Using VASP with PBE, the defect formation energy is calculated for candidates from 15 point defects in crystals that contain silicon, one at a time, until one reaches 16.4 eV within 0.4 eV. Earlier calculations give the following values of maximum shift of a host atom for the candidates.

| candidate | crystal structure | defect | max. shift of a host atom (Å) |
|---|---|---|---|
| Si3Ge2SnN8 | Pm | Si vacancy (site 1 of 3), cell of 27 atoms | 1.6 |
| Si3Ge3N8 | R3 | Si interstitial, cell of 29 atoms | 0.7 |
| In2Si2O7 | C2/m | O vacancy (site 2 of 3), cell of 32 atoms | 0.3 |
| Be4NiSi | F-43m | Be-on-Si antisite, cell of 24 atoms | 0.0 |
| NiPt3Si4 | I4mm | Si vacancy (next to 1 Ni and 5 Pt), cell of 31 atoms | 0.1 |
| SiGeO4 | Cmmm | Si-on-Ge antisite, cell of 24 atoms | 0.1 |
| Ti3TaSi4 | Pmmm | Si vacancy (site 2 of 2), cell of 31 atoms | 0.1 |
| Mg2SiGeN4 | Pc | Ge-on-Mg antisite (site 2 of 2), cell of 32 atoms | 0.5 |
| Si2GeSnC2 | P3m1 | O interstitial, cell of 25 atoms | 0.5 |
| NaTiSi2O6 | C2/c | Ti vacancy, cell of 39 atoms | 0.7 |
| Hf4Si2GeSnO16 | P-4m2 | Hf vacancy (site 1 of 3), cell of 23 atoms | 1.4 |
| MoSi4C5 | P3m1 | Si vacancy (site 1 of 4), cell of 39 atoms | 0.3 |
| Zr2HfTiSi8 | Cm | Ti-on-Si antisite (site 3 of 6), cell of 24 atoms | 0.2 |
| SiGeSn | P3m1 | Si vacancy (next to 3 Ge and 1 Sn), cell of 23 atoms | 0.5 |
| HfPtSi | Pnma | Pt-on-Si antisite, cell of 24 atoms | 0.2 |

Earlier results for point defects in crystals that contain silicon show that those with a larger maximum shift of a host atom mostly have a higher defect formation energy, and this guides the choice of candidates.

1. The first candidate is the O vacancy in In2Si2O7, whose defect formation energy comes out at 5.1 eV.
2. With the value below the target, a candidate with a larger maximum shift of a host atom is needed, and the Hf vacancy in Hf4Si2GeSnO16 (1.4 Å) gives 16.1 eV.

The result is within tolerance of the target, which identifies this as the crystal sought.